# Ta2NbSi6 (C222): the pressure for a given volume per atom

At which pressure does the volume per atom of Ta2NbSi6 (C222) reach 14.67 Å³, within 0.03 Å³? Calculations with PBE in VASP answer this. Runs are possible only at 0, 2.5, 5 and 7.5 GPa.

The first run is at 5 GPa and gives 14.30 Å³. So far the value is too low. It is known that pressure lowers the volume per atom. This points to 2.5 GPa as the next setting. The result is 14.48 Å³. By a straight line through the last two results, the target lies at about -0.1 GPa. The nearest setting available is 0 GPa. There the result is 14.68 Å³. This meets the target of 14.67 Å³. The search took three runs.